We look for the pressure at which Hf3Si3N8 (C2) has a lattice parameter b of 7.2302 Å. A deviation of up to 0.0100 Å is accepted. The calculations use PBEsol in VASP. The available settings are limited to 0, 5, 10 and 20 GPa.

The first run is at 0 GPa. It gives 7.3342 Å. The last value was too high. It is known that pressure usually shortens the lattice parameters. We therefore try 5 GPa. With this setting the result is 7.2850 Å. A straight line through the last two runs reaches the target at about 10.6 GPa. The nearest available setting is 10 GPa. It gives 7.2322 Å. The result falls inside the tolerance. The search is complete.